Here the question is at which shear strain between [1-100] and [11-20] the mean nearest-neighbour distance of BP (wurtzite) comes to 1.944 Å (within 0.001 Å). Calculations with PBEsol in GPAW provide the answer. Runs are available at 0, +2.25, +4.5 and +6.75 % and at no other settings.

A first run at 0 % returns 1.953 Å. Because the first run was already at a limit of the range and came out too high, the remaining choices all fall on one side. +4.5 % was next in line and produced 1.935 Å.

A straight line through the last two runs reaches the target at about +2.3 %. The nearest available setting is +2.25 %, which gives 1.944 Å. This is close enough to 1.944 Å to satisfy the tolerance, and the search stops at this point.